For TiO2 (rutile), at which share of Ti replaced by Sn does the lattice parameter c come to 3.0105 Å within 0.0100 Å? This is settled by PBEsol calculations in the unnamed code. Worth bearing in mind that runs are limited to 0, 25, 50, 75 and 100 %.

We begin at 75 %, which gives 3.1510 Å. Too high so far. A second run at 50 % is needed to see which way to move. Result: 3.0873 Å.

The last two runs, joined by a straight line, point to roughly 20 %. Running at 25 %, the nearest available, gives 3.0058 Å. That is within the tolerance of the target, so the search stops here after three runs.